In this exercise we search among 12 films with (11-20) faces for one whose ionisation energy is 4.839 eV within 0.060 eV. Each candidate is calculated in turn with PBE in VASP. For each candidate, the band gap has been calculated before, and we gather these values in the table below.

```
candidate,crystal structure,film,band gap (eV)
ZnCdTe2(11-20),P3m1,4.5 Å,2.4
InBPN(11-20),R3m,10.2 Å,0.3
GeTe(11-20),R3m,10.5 Å,0.7
AlGa2InAs4(11-20),R3m,4.1 Å,1.7
NaCaLaI6(11-20),P312,15.9 Å,2.5
Al2Ga2Sb3As(11-20),R3m,10.8 Å,0.6
AlBSb2(11-20),R3m,4.0 Å,1.1
Ga2S3(11-20),R-3c,6.2 Å,1.2
BeTe(11-20),wurtzite,4.0 Å,2.9
CaAl2GaAs(11-20),P3m1,4.2 Å,0.6
HfZnSb2(11-20),R3m,4.5 Å,0.6
ZnHgTeS(11-20),P3m1,6.5 Å,1.4
```

For films with (11-20) faces, earlier results indicate that band gap and ionisation energy mostly rise together: those with a larger band gap tend to have a higher ionisation energy. We let this steer the search.

1. First we calculate AlBSb2(11-20) and obtain an ionisation energy of 5.149 eV.
2. The value lies above the target, so the next candidate should have a smaller band gap. We take Al2Ga2Sb3As(11-20), with 0.6 eV, and obtain 4.759 eV.
3. If the last two results are joined by a straight line, the target falls at a band gap of about 0.7 eV. The remaining candidate closest to this is GeTe(11-20), with 0.7 eV, and we find 4.868 eV.

With this result the search ends, since the crystal matches the target of 4.839 eV.